On the biaxial strain in the (0001) plane needed for a given mean nearest-neighbour distance in MgZn2Cd3Te6 (P3m1)

Calculations with PBEsol in VASP 6.6.1 are used to find at which biaxial strain in the (0001) plane the mean nearest-neighbour distance of MgZn2Cd3Te6 (P3m1) comes to 2.7448 Å, within 0.0020 Å. Runs could be performed at -2, -1, 0, +1 and +2 % and at no other settings.

A first calculation at 0 % gives 2.7252 Å. Here the value was too low, and stretching a crystal usually moves its atoms apart. The next setting chosen on that basis was +2 %, giving 2.7444 Å. That result is within the tolerance, and no further runs were needed.